We wanted to find the pressure at which the product of resistivity and mean free path of Li (bcc) came to 9.39 ×10⁻¹⁶ Ω m², within 0.04 ×10⁻¹⁶ Ω m², and answered this with PBEsol calculations in the unnamed code. Only 0, 0.5, 1 and 2 GPa were open to calculation, so the answer had to be chosen from among these values.

We began at 2 GPa and obtained 8.69 ×10⁻¹⁶ Ω m². With the first run at the end of the available range and its result too low, every remaining candidate lay on one side. We took 1 GPa next and obtained 9.02 ×10⁻¹⁶ Ω m². The linear estimate from the last two runs was about -0.12 GPa. The closest setting available was 0 GPa, and it gave 9.41 ×10⁻¹⁶ Ω m². With the result inside the tolerance around the target of 9.39 ×10⁻¹⁶ Ω m², the search finished after three runs.